**Which biaxial strain in the (001) plane brings the mean nearest-neighbour distance of SrHfO3 (Imma) to a set value?**

For SrHfO3 (Imma), find the biaxial strain in the (001) plane that gives a mean nearest-neighbour distance of 2.1833 Å, to within 0.0020 Å. You compute each setting with PET-MAD-S 1.6 in UPET 0.3.1. For this task, you pick your runs from -3, -1.5, 0, +1.5 and +3 % and from nothing else.

At 0 %, the first calculation yields 2.1637 Å.

The current value is too low. From physics we know that stretching a crystal usually moves its atoms apart, so +3 % is the sensible next choice. It yields 2.1825 Å.

The value is within the tolerance, and the search ends after two runs.